Selecting point defects in crystals that contain carbon by defect formation energy

The defect formation energy of 9 point defects in crystals that contain carbon is calculated one by one with PBEsol in VASP until one comes to 1.8 eV within 0.2 eV. The table lists the outward shift of the neighbours of every candidate, taken from earlier calculations.

| candidate | crystal structure | defect | mean outward shift of neighbours (Å) |
|---|---|---|---|
| LiC | Immm | Li vacancy, −1.2% biaxial strain in the (001) plane, cell of 31 atoms | 0.10 |
| Zr2HfCN2 | P3m1 | Hf vacancy, cell of 23 atoms | 0.11 |
| Ti2Ta2C3 | R3m | C vacancy (site 2 of 3), cell of 27 atoms | 0.05 |
| C | I4_1/amd | C vacancy, −1% biaxial strain in the (001) plane, cell of 31 atoms | 0.10 |
| Hf2Si3C5 | P3m1 | Si vacancy (site 3 of 3), cell of 29 atoms | 0.31 |
| Ta2VC3 | I4/mmm | C vacancy (next to 5 Ta and 1 V), cell of 29 atoms | 0.07 |
| SiPb3C2 | – | Pb-on-Si antisite, sheet, cell of 24 atoms | 0.17 |
| Al2TeC | R3m | Al vacancy (4-fold site), cell of 27 atoms | 0.25 |
| ZrWC2 | R-3m | Zr-on-W antisite, cell of 28 atoms | 0.06 |

In earlier results for point defects in crystals that contain carbon, those whose outward shift of the neighbours is larger mostly have a higher defect formation energy. The selection follows this rule, restricted to point defects in crystals that contain carbon.

1. The first candidate is the Li vacancy in LiC, with a defect formation energy of 4.3 eV.
2. Too high: the search moves to a smaller outward shift of the neighbours, choosing the C vacancy in Ti2Ta2C3 (0.05 Å). The result is 1.7 eV.

The value lies within the tolerance, so this crystal is the answer to the search.